Among 14 films with (11-20) faces that contain nitrogen, we seek one with an electron affinity of 3.3 eV (within 0.1 eV). Candidates are calculated singly, with PBE in GPAW, until one meets this. The calculations use structures that had previously been relaxed with PBEsol. Previous calculations provide the band gap of each candidate, and the table below gathers them together.

```
candidate,crystal structure,film,band gap (eV)
ZnSiN2(11-20),P3m1,9.1 Å,1.118
Ga5In3Sb2N10(11-20),–,"8 Å, Sb at the surface",1.400
ScInPN(11-20),R3m,7.5 Å,1.315
Ga2AsN(11-20),R3m,3.6 Å,2.220
InN(11-20),wurtzite,10.6 Å,0.409
Al2GaN3(11-20),P3m1,9.4 Å,2.285
Cd3Hg2Ge5N10(11-20),–,"8 Å, Hg at the surface",0.327
HgSnN2(11-20),R3m,3.6 Å,0.888
Y2ScGaN4(11-20),–,"8 Å, Ga at the surface",1.363
ScAl2InN4(11-20),P3m1,8.3 Å,1.457
Y2ScAlN4(11-20),–,"8 Å, Al at the surface",1.462
GaBSbN(11-20),P3m1,3.4 Å,1.510
B3PN2(11-20),P3m1,6.9 Å,0.253
Ga2In2AsP2N(11-20),–,"8 Å, N at the surface",0.998
```

Among films with (11-20) faces that contain nitrogen, a larger band gap has mostly gone together with a smaller electron affinity in earlier results, and this is used to choose among the candidates.

For the first candidate, Cd3Hg2Ge5N10(11-20), the electron affinity comes out at 5.0 eV.

Since the value exceeds the target, the next candidate should have a larger band gap. This is Y2ScAlN4(11-20), at 1.462 eV, which yields 2.0 eV.

The last two results, taken on a straight line, point to a band gap of about 0.970 eV. We therefore take Ga2In2AsP2N(11-20), whose band gap of 0.998 eV is nearest, and obtain 4.2 eV.

Assuming a straight line through the last two results gives an estimated band gap of 1.188 eV. Of the candidates still open, ZnSiN2(11-20), with 1.118 eV, is closest. It gives 4.0 eV.

As the result lies above the target, the next choice is ScAl2InN4(11-20), with a larger band gap of 1.457 eV. It gives 3.3 eV.

That matches the target, 3.3 eV, and the search ends here.